Search among aluminium-doped crystals for a crystal with a given substitution energy

Calculations with PBEsol in the unnamed plane-wave code were run on one candidate at a time to find which of 8 aluminium-doped crystals had a substitution energy of 0.870 eV, within 0.100 eV. The following values of change in volume per atom, one per candidate, came from earlier calculations.

```
candidate,crystal structure,defect,change in volume (%)
YScSi2O7,C2,"Al-doped, cell of 33 atoms",1.7
GaAg3,Cu3Au type,"Al-doped, cell of 32 atoms",-0.2
HfSiC2,P6_3mc,"Al-doped, +0.8% biaxial strain in the (0001) plane, cell of 32 atoms",0.3
CoCuSi2,Pmc2_1,"Al-doped, cell of 32 atoms",2.5
ZrTiSi2,Pmc2_1,"Al-doped, cell of 32 atoms",0.8
Si4GeC2,R3m,"Al-doped, cell of 42 atoms",-0.4
WSiGe,I4mm,"Al-doped, cell of 27 atoms",0.5
FeNi4Pd2Pt,P4mm,"Al-doped, cell of 32 atoms",-0.7
```

For aluminium-doped crystals, earlier results indicated that substitution energy mostly rose with change in volume per atom, with a larger change in volume per atom giving a higher substitution energy. Candidates were chosen accordingly.

The first candidate was Al-doped CoCuSi2, with a substitution energy of 2.532 eV.

Since the last result exceeded the target, Al-doped YScSi2O7 was tried next, as its change in volume per atom of 1.7 % was smaller. It gave 2.723 eV.

Al-doped YScSi2O7 went against the expected trend, moving the result away from the target. Since change in volume per atom did not account for this alone, the search continued. To bring the value down toward the target, Al-doped HfSiC2 was taken next for its smaller change in volume per atom of 0.3 %. The result was 0.810 eV.

The tolerance was met with this crystal, and the search ended.